r2SCAN+rVV10 calculations in the unnamed code are used to identify, among 12 crystals of space group Pm, a crystal whose mean nearest-neighbour distance equals 1.646 Å within 0.020 Å. One candidate is calculated at a time. Known values of the mean atomic mass are given for all candidates in the following table.

| candidate | mean atomic mass (u) |
|---|---|
| Pb4SO3 | 113.61 |
| CrMoO6 | 30.49 |
| Ga2Bi2Te3S3 | 103.64 |
| Al4Ni3Pt | 59.89 |
| Al2Bi2Te3S3 | 95.09 |
| Al4Si4TeS3 | 37.00 |
| SrPb3O4 | 96.65 |
| PtIr3Si3Ge | 116.08 |
| Ni3IrSi4 | 60.08 |
| In2Bi2Te3S3 | 112.66 |
| Pb4TeSeS2 | 137.44 |
| In4Ag3Bi | 123.98 |

Candidates are selected on the basis that, for crystals of space group Pm, earlier results mostly link a higher mean atomic mass with a larger mean nearest-neighbour distance.

1. PtIr3Si3Ge is calculated first and gives 2.401 Å.
2. Since this result is too high, a crystal with a lower mean atomic mass is selected next: Al4Si4TeS3, with 37.00 u, which gives 2.359 Å.
3. A lower mean atomic mass is sought next because the value is too high, and CrMoO6, with a mean atomic mass of 30.49 u, gives 1.657 Å.

This result is within the tolerance, so this crystal was identified as the one sought.